Biaxial strain in the (100) plane and the mean nearest-neighbour distance of TiWO5 (Amm2)

This search looked for the biaxial strain in the (100) plane that brought the mean nearest-neighbour distance of TiWO5 (Amm2) to 1.891 Å, within 0.001 Å, using PBE calculations in VASP. The calculations could be set up only at the following settings: -0.75, 0, +0.75 and +1.5 %.

The search began at 0 %, which gave 1.896 Å. The last value was too high. The next setting, -0.75 %, was taken from the side indicated by the fact that stretching a crystal usually moves its atoms apart, and the run gave 1.890 Å. This met the target within the tolerance. In all, two runs were made.